## Control of the minimum optical phonon frequency of ScGaN2 (R-3m) through the biaxial strain in the (0001) plane

This section determines the biaxial strain in the (0001) plane at which ScGaN2 (R-3m) has a minimum optical phonon frequency of 138.9 cm⁻¹, to within 0.5 cm⁻¹, using PBEsol calculations in the unnamed code. Only a fixed set of settings could be run, namely -1, -0.5, 0, +0.5 and +1 %.

My first calculation was made at 0 % and gave 136.6 cm⁻¹. As the result was below the target and its direction of change was not yet known, I tried -0.5 % next and obtained 138.8 cm⁻¹. Since this value lies within the tolerance, no further runs were needed, and the search took two runs in total.